### Finding a crystal with the right band gap among crystals that contain oxygen

The task is to find, among 12 crystals that contain oxygen, a crystal with a band gap of 8.338 eV, to within 0.300 eV, calculating one candidate at a time with GLLB-SC in GPAW. All crystal structures had been relaxed with PBEsol before these calculations were run. To guide the choice, this is the mean atomic mass of every candidate, already known:

| candidate | mean atomic mass (u) |
|---|---|
| ZnWO4 (P2/c) | 52.2 |
| Si2N2O (Cmc2_1) | 20.0 |
| ZnGa2O4 (spinel) | 38.4 |
| TaAsO4 (Cmmm) | 53.3 |
| TaNO (C2/m) | 70.3 |
| BaSrZr2O6 (P4/mmm) | 50.3 |
| Sc2ZrPbO6 (P2_1/c) | 48.4 |
| MgCO3 (R-3c) | 16.9 |
| SnPbO3 (I4/m) | 74.8 |
| Si2SnO6 (C2) | 30.1 |
| YAlO3 (R-3) | 32.8 |
| ZrHfGeSnO8 (Pm) | 49.1 |

Earlier results for crystals that contain oxygen show that a higher mean atomic mass mostly goes with a smaller band gap, and we use that to pick the next candidate.

Beginning with TaNO, we get a band gap of 4.050 eV. The value is too low. The next choice is therefore ZnGa2O4, which has a lower mean atomic mass of 38.4 u, and its result is 4.684 eV. We're below the target, so we pick MgCO3, whose mean atomic mass of 16.9 u is lower. That gives 8.511 eV. With that result, close to 8.338 eV, this crystal is the one the search was looking for.